**Reaching a target density in AgIrWMo (Pmm2) by varying the strain along [100] under uniaxial stress**

Goal: a density of 16.122 g/cm³ for AgIrWMo (Pmm2), within 0.010 g/cm³, by choosing the strain along [100] under uniaxial stress. Method: LDA, run in VASP 6.6.1. Only the settings -1.6, -0.8, 0, +0.8 and +1.6 % are open to us.

First run: at 0 %, the result is 16.182 g/cm³. So far the value is too high. We know that stretching a crystal usually lowers its density. The search therefore moves to +1.6 %. The result is 16.059 g/cm³. A linear estimate from the last two runs points to about +0.78 %. The closest setting we can use is +0.8 %. The result there is 16.120 g/cm³. This meets the target within the tolerance. The search took three runs.